Our target is a lattice parameter a of 3.2611 Å for InAlN2 (P-4m2), within 0.0020 Å. We vary the pressure and calculate each setting with PBEsol in VASP 6.6.1. We treat the settings as a discrete list: 0, 1.5, 3 and 6 GPa. A run at any value outside this list is not possible.

We begin at 1.5 GPa, which gives 3.2862 Å. So far the result is too high. We know that pressure usually shortens the lattice parameters. This points us to 3 GPa, and the run there gives 3.2771 Å. A straight line through the last two runs reaches the target at about 5.6 GPa. The nearest available setting is 6 GPa, which gives 3.2597 Å. This result meets the target within the tolerance, and the search ends.